The task is to find the pressure at which the density of states near the Fermi level of Ti3SbO2 (P-3m1) reaches 0.88 states/eV per atom, within 0.01 states/eV per atom. This is answered by calculations with SOGGA11 in VASP. The settings for which runs can be made are limited to 0, 3, 6, 9 and 12 GPa. Values between or beyond these cannot be calculated.

A first run is made at 0 GPa. It gives 0.92 states/eV per atom. The first run, at the extreme setting, gave a value that was too high, which leaves only one direction open. The run at 6 GPa comes next and yields 0.88 states/eV per atom. This lies within the tolerance of the target value, and no further runs are needed.